Target: a lattice parameter a of 4.34 Å, within 0.04 Å, among 10 crystals of space group P3m1 that contain phosphorus. Method: LAK in VASP 6.6.1, one candidate per run. Known values of the mean atomic mass for the candidates are as follows.

```json
[
  {"candidate": "Al5BP6", "mean atomic mass (u)": 28},
  {"candidate": "Al3PN2", "mean atomic mass (u)": 23},
  {"candidate": "In2AsP", "mean atomic mass (u)": 84},
  {"candidate": "AlGa5P6", "mean atomic mass (u)": 47},
  {"candidate": "AlBPN", "mean atomic mass (u)": 21},
  {"candidate": "In3As2P", "mean atomic mass (u)": 88},
  {"candidate": "GaBSbP", "mean atomic mass (u)": 58},
  {"candidate": "Ga3SbAsP", "mean atomic mass (u)": 73},
  {"candidate": "InBSbP", "mean atomic mass (u)": 70},
  {"candidate": "AlBSbP", "mean atomic mass (u)": 48}
]
```

Earlier results for crystals of space group P3m1 that contain phosphorus show that those with a higher mean atomic mass mostly have a larger lattice parameter a. This guides the choice of the next candidate. We start with AlBSbP. Its lattice parameter a comes out as 3.80 Å. Since the value is too low, the next crystal should have a higher mean atomic mass. The choice is In2AsP, at 84 u, and it yields 4.30 Å. The deviation is within the tolerance. The crystal sought has therefore been found after two runs.